Calculations with r2SCAN in VASP are used to find the strain along [010] under uniaxial stress at which the uniaxial stress of Ge6TeSe5 (C2/m) comes to 0.8 GPa, allowing a deviation of 0.1 GPa. Calculations can be performed only at the following settings: -1, -0.5, +0.5 and +1 %.

The initial run is made at +0.5 %. It gives 0.4 GPa.

The value obtained so far is too low. Since more stretching needs more tensile stress, the next run is made at +1 %, which gives 0.8 GPa.

This result agrees with the target of 0.8 GPa within the tolerance, and the search ends after two runs.